The question to be answered is at which strain along [001] under uniaxial stress the mean nearest-neighbour distance of NbSn2 (Fddd) reaches 2.8770 Å, within 0.0008 Å. It is answered by calculations with PET-MAD-S 1.6 in UPET 0.3.1. The settings at which a calculation may be performed are restricted to -2.4, -1.2, 0, +1.2 and +2.4 %.

At 0 %, the calculation yields 2.8846 Å.

It is known that stretching a crystal usually moves its atoms apart. With the current value too high, the setting is therefore moved to -2.4 %, and 2.8766 Å is obtained. This is within the tolerance, and the search is ended.